For AlGa3In2N6 (Cm), which biaxial strain in the (100) plane gives a density of 5.993 g/cm³, within 0.010 g/cm³? Each run is a MACE-MPA-0 calculation in MACE 0.3.16. The calculations can be done at -1.5, -0.75, 0, +0.75 and +1.5 % and at no other setting.

First run: 0 %, giving 5.926 g/cm³.

Because stretching a crystal usually lowers its density and the current value is too low, the next setting to try is −0.75 %. This yields 5.996 g/cm³. At −0.75 %, 5.996 g/cm³. The target of 5.993 g/cm³ is reached.